The aim here is to find the biaxial strain in the (100) plane at which KLaNb2O6 (P4/mmm) has a mean nearest-neighbour distance of 2.2014 Å, to within 0.0010 Å. The runs were done with MACE-MPA-0 in MACE 0.3.16. Calculations are available only at the following settings: -1, -0.5, 0, +0.5 and +1 %.

A first calculation at -0.5 % yields 2.1848 Å. The value so far is too low. Since stretching a crystal usually moves its atoms apart, the next setting to try is 0 %, which gives 2.1913 Å. From the last two runs, a linear estimate places the target at about +0.78 %. At +1 %, the closest available setting, the result is 2.2011 Å. That is close enough to the target of 2.2014 Å, and the search ends.